Locating the strain along [001] under uniaxial stress at which Al2InBN4 (P-42m) reaches the wanted band gap

Goal: find the strain along [001] under uniaxial stress at which the band gap of Al2InBN4 (P-42m) reaches 2.011 eV, within 0.005 eV. We run PBEsol calculations in VASP. The only settings we can calculate are -2, -1, 0, +1 and +2 %.

We begin with -1 %, which yields 1.959 eV. The result lies below the target. To find out which way to go, we run at +1 % and get 2.008 eV. This meets the target of 2.011 eV, so no further runs are needed.